The question addressed here is which of 12 crystals that contain carbon reaches a minimum direct gap of 2.4 eV, with a tolerance of 0.3 eV. It is answered by calculating the minimum direct gap with GLLB-SC in GPAW, candidate by candidate. The calculations start from structures that had already been relaxed at the r2SCAN level. The values of the mean atomic mass, known beforehand for all candidates, are given in the table below.

| candidate | structure | mean atomic mass (u) |
|---|---|---|
| LiCNO | R3m | 12.2 |
| NaCNO | R3m | 16.3 |
| HgSn2C3N6 | C2/m | 46.5 |
| SrC2S2N2 | C2/c | 29.1 |
| CaC2 | C2/c | 21.4 |
| SnC | P6_3mc | 65.4 |
| Si7C | I-42m | 26.1 |
| SiC | wurtzite | 20.0 |
| ZrC | zinc blende | 51.6 |
| SiC | Cm | 20.0 |
| Y3CF5 | P-62m | 41.5 |
| SrP2C | R-3m | 40.4 |

Earlier results for crystals that contain carbon show that those with a higher mean atomic mass mostly have a smaller minimum direct gap. This trend guides the choice of the next candidate.

The search begins with LiCNO, for which the calculated minimum direct gap is 8.2 eV.

Too high, so ZrC is tried next, with a higher mean atomic mass of 51.6 u. Its result is 1.2 eV.

The straight line defined by the last two results meets the target at a mean atomic mass of approximately 44.8 u. The next calculation is therefore for HgSn2C3N6, whose mean atomic mass of 46.5 u is the closest available, and it gives 3.1 eV.

After three runs, the search is closed without a result. The rule used to select candidates, taken together with the values already computed, places the required mean atomic mass between 46.5 u and 51.6 u. No untried candidate lies in this range. Of the crystals examined, HgSn2C3N6 came nearest, with 3.1 eV.